The question is at which share of Zn replaced by Mg the mean nearest-neighbour distance of Zn2CdO3 (Cm) reaches 2.034 Å, within 0.001 Å. We answer it with PBE calculations in VASP. In this protocol, the allowed settings are fixed to 0, 25, 50, 75 and 100 %. Intermediate settings cannot be run.

The first run, at 50 %, gives 2.029 Å. This is too low, and one point alone does not tell us which way to move. The second run, at 75 %, gives 2.028 Å. Wrong direction. A run on the other side, at 0 %, gives 2.034 Å. The target is reached within the tolerance after three runs, and the search is complete.

For reference, all runs are collected in the following table in the order they were carried out.

| share replaced (%) | mean nearest-neighbour distance (Å) |
|---|---|
| 50 | 2.029 |
| 75 | 2.028 |
| 0 | 2.034 |